The biaxial strain in the (100) plane at which the band gap of ScTaO4 (P2_1) equals 2.97 eV within 0.01 eV is sought. Calculations are carried out with PBEsol in GPAW. No setting other than 0, +1.5, +3 and +4.5 % can be used in a run.

Starting at 0 %, the first result is 3.11 eV.
The first run was made at the extreme setting of the range, and the value obtained there was too high. Only settings on one side remain, so +1.5 % is run next. It gives 3.10 eV.
The last step went in the right direction but not far enough, so the next run is made further on, at +3 %. It gives 2.97 eV.
This is within the tolerance around the target of 2.97 eV, and the search is ended after three runs.

The table below lists each run described above, in the order of execution.

```
strain (%)	band gap (eV)
0	3.11
1.5	3.10
3	2.97
```